### A set density sought among crystals of three elements

Of 13 crystals of three elements, one was sought with a density of 3.3 g/cm³, within 0.2 g/cm³. The density was calculated candidate by candidate, using MACE-MPA-0 in MACE 0.3.16. The table gives the known mean atomic mass of every candidate.

| candidate | structure | mean atomic mass (u) |
|---|---|---|
| Zn2SeS | Pmmn | 60 |
| In2Ag3Sn | P4/mmm | 112 |
| CoNi2B3 | Cmcm | 35 |
| SrLaSi4 | P2/c | 56 |
| BaBiO3 | R-3 | 79 |
| Pd2SeO | Fmmm | 77 |
| MgSnN2 | P3m1 | 43 |
| Na2SeO | P31m | 35 |
| Al7BN8 | P3m1 | 19 |
| TiNiSi4 | P2/c | 36 |
| CaAg4Sb2 | R-3m | 102 |
| Pd2SiGe | Pmn2_1 | 78 |
| Si3GeO8 | P1 | 24 |

Among crystals of three elements, a higher mean atomic mass had mostly gone with a higher density in earlier results. The search was steered by this. Run 1 was on TiNiSi4. The density came to 4.6 g/cm³. Too high, so a crystal with a lower mean atomic mass was taken next: Al7BN8 (mean atomic mass 19 u). It gave 3.2 g/cm³. The value fell within the tolerance, so the search ended with this crystal.